### Exercise: setting the transverse strain of Al (fcc) by changing the strain along [001] under uniaxial stress

Using PBE in VASP 6.6.1, we search for the strain along [001] under uniaxial stress at which the transverse strain of Al (fcc) equals -0.478 % within 0.060 %. Keep in mind that runs exist for -2, -1, +1 and +2 % only.

The first run, at +2 %, gives -0.590 %. The current value is too low. We know that a crystal that is stretched in one direction usually shrinks across it. That points to +1 % as the next setting, and it gives -0.309 %. None of the available settings works. The results for the neighbouring settings +1 % and +2 % lie on either side of -0.478 %, each outside the tolerance. The best we can offer is +2 %, at -0.590 %. A straight line between the two results gives about +1.6 % for the target.